Target: a change in volume per atom of −6.15 % for Ge2SnTe3 (P4/mmm), within 0.70 %. I vary the pressure and calculate with PET-OMat-S, using UPET 0.3.1. I have no settings other than 2, 4, 6 and 8 GPa to work with.

The first run, at 4 GPa, gives −7.74 %. Below the target. To find the direction, I add a run at 6 GPa. It gives −10.45 %.

A straight line through the last two runs reaches the target at about 2.8 GPa. The nearest setting available is 2 GPa, which gives −4.15 %. There is no setting to report. The target sits between the results for the adjacent settings 2 GPa and 4 GPa, and neither is close enough. Of the two, 4 GPa is closer (−7.74 %). On a straight line between them, −6.15 % corresponds to about 3.1 GPa.

I collect all runs in the table below, earliest first.

```json
[
  {"pressure (GPa)": 4, "change in volume (%)": -7.74},
  {"pressure (GPa)": 6, "change in volume (%)": -10.45},
  {"pressure (GPa)": 2, "change in volume (%)": -4.15}
]
```